## Screening crystals that contain hafnium for a chosen mean nearest-neighbour distance

This section searches 16 crystals that contain hafnium for a mean nearest-neighbour distance of 2.95 Å, within 0.03 Å. Each candidate is calculated in turn with MACE-MPA-0 in MACE.

Each candidate appears below with its known mean atomic mass.

```
candidate    structure  mean atomic mass (u)
Hf2N2O          P2_1/m                  80.2
HfNb3Si2Ge2         Pm                  82.3
HfTi3C2N2         Pmmm                  46.8
HfNbIr2O8         C2/m                  65.3
ZrHfCr2N4         Pmm2                  53.7
HfWO5           Pmn2_1                  63.2
Sr2HfO4         I4/mmm                  59.7
Zr5HfAgAu2        Fmm2                 126.3
ZrHfGe2O8          I-4                  45.2
Hf2AlNi2        P4/mbm                 100.3
ZrHf2GeO8         P2/m                  54.1
LaHfAlPbO6       F-43m                  64.8
HfAl8Co4        I4/mmm                  48.5
Hf8C5             R-3m                 114.5
Hf4CN3            Pmmm                  96.0
HfNb3Ge4          Pmmn                  93.5
```

Among crystals that contain hafnium, a higher mean atomic mass mostly goes with a larger mean nearest-neighbour distance. The search uses this to pick candidates. The search starts with Hf2N2O. The result is 2.07 Å. This is below the target. The next crystal is Hf8C5, whose mean atomic mass of 114.5 u is higher. It gives 2.27 Å. The target is higher than this. A higher mean atomic mass is needed. Zr5HfAgAu2, with 126.3 u, yields 2.97 Å. This value is close enough to the target. No further crystal is checked.